This part of the data set looks for a crystal among 12 crystals that contain nitrogen whose minimum direct gap is 0.651 eV, to within 0.080 eV. Candidates are calculated one after the other with LDA in CP2K 2026.2. The calculations start from crystal structures that had previously been relaxed with PBE.

The table below gives the mean atomic mass of each candidate, which was already known before the search began.

```
candidate  structure  mean atomic mass (u)
ScAl2GaN4       P4mm                    28
Ge2SnN4          R3m                    46
Y2AlIn2N5       Imm2                    50
Ga3NO3          R-3m                    39
YSc2AlN4        C2/m                    33
YIn3N4          C2/m                    61
Ga3InN4           Pm                    48
Al2GaN3         P3m1                    28
Si3N4          I-43d                    20
Sc4Ga3BN8         Pm                    32
Ga3InN4         P3m1                    48
Y2ScInN4         R3m                    49
```

Earlier results for crystals that contain nitrogen show that those with a higher mean atomic mass mostly have a smaller minimum direct gap, and this guided the choice of candidates.

Calculating Ge2SnN4 first yields a minimum direct gap of 0.826 eV. The result is too high. A crystal with a higher mean atomic mass is chosen next, namely Ga3InN4 (Pm), with 48 u, and the calculation gives 0.798 eV. To bring the value down, the search turns to Y2ScInN4, which has a higher mean atomic mass of 49 u. Its result is 1.427 eV. With Y2ScInN4, the result moved the wrong way despite the rule of thumb, so other factors besides the mean atomic mass play a part. The search is continued. Since the value lies above the target, the search moves to a higher mean atomic mass and takes YIn3N4 (61 u), which yields 0.659 eV. That result matches the target of 0.651 eV, so this crystal is the one that was sought.